The question here is which share of Ga replaced by Al gives Ga3InO6 (Cm) a band gap of 1.85 eV, within 0.07 eV, and we settled it with PBEsol calculations in VASP 6.6.1. The available runs are restricted to 0, 33.3, 66.7 and 100 %, and intermediate settings were not computed.

At 100 %, the starting point, the result is 3.14 eV. With the first run at an extreme setting giving too high a value, there was only one way to go, and 33.3 % was run next, giving 2.17 eV. A straight line through the last two runs reaches the target at about 11 %. The nearest available setting is 0 %, which gives 1.82 eV. The target, 1.85 eV, is thus reached within the tolerance after three runs, and the search ends.